### Finding the biaxial strain in the (110) plane that gives Y3InC (Pm-3m) a chosen strain normal to the plane

We asked at which biaxial strain in the (110) plane the strain normal to the plane of Y3InC (Pm-3m) reaches −1.22 %, to within 0.10 %, and answered this with PBEsol calculations in CP2K. Runs could be performed only at -2.4, -1.2, +1.2 and +2.4 %.

We started at −2.4 %, which gives 1.29 %. Our value is too high. We know that a crystal that is stretched in a plane usually gets thinner across it, so the next setting to try is +1.2 %, and it yields −0.58 %. Fitting a straight line to the last two points gives an estimate of about +2.4 %. The next run is at the nearest available setting, +2.4 %, and gives −1.15 %. This is within the tolerance of the target, and the search ends here.